**Using the share of Ge replaced by Sn to reach a given volume per atom for ZnGeO3 (Ibam)**

The task is to find the share of Ge replaced by Sn at which ZnGeO3 (Ibam) has a volume per atom of 15.80 Å³, within 0.20 Å³. The calculations are carried out with PBE in VASP. The runs are restricted to 0, 25, 50, 75 and 100 %, and no other settings can be used.

We start at 100 %, which gives 17.77 Å³.
At the extreme setting the value is too high. With no setting further out to try, the search has to continue on the opposite side, and 75 % is the next candidate. Its result is 16.52 Å³.
A straight line through the last two runs reaches the target at about 61 %. The nearest available setting is 50 %, which gives 15.87 Å³.
This is within the tolerance, so the search stops here.